At which share of Si replaced by Hf does the formation energy of Si3SnO8 (C2/m) reach −3.06 eV/atom, within 0.04 eV/atom? I answer this question with calculations using SevenNet-l3i5 in SevenNet. The available data are limited to the settings 0, 33.3, 66.7 and 100 %.

The run at 66.7 %, with which I began, gives −2.73 eV/atom. The result exceeds the target. To learn which way to proceed, I ran a second calculation at 33.3 %, with the result −2.48 eV/atom.

Since the last change took the value further from the target, I went to the opposite side, to 100 %, where the result is −3.05 eV/atom. The result falls within the tolerance, and three runs were enough to reach it.